# Finding the biaxial strain in the (0001) plane at which KNbO3 (R3m) has a desired band gap

The aim was to find the biaxial strain in the (0001) plane at which KNbO3 (R3m) attained a band gap of 3.59 eV within 0.01 eV. Calculations were performed with r2SCANh in VASP. The crystal structures had been relaxed with r2SCAN before these calculations. Only the settings -2, -1, 0, +1 and +2 % were available for the calculations.

At 0 %, the initial run resulted in 3.51 eV. The value so far was too low, so a second calculation was performed at +1 % to determine the direction. This gave 3.59 eV. The target of 3.59 eV was thus met within the tolerance, and no further runs were made.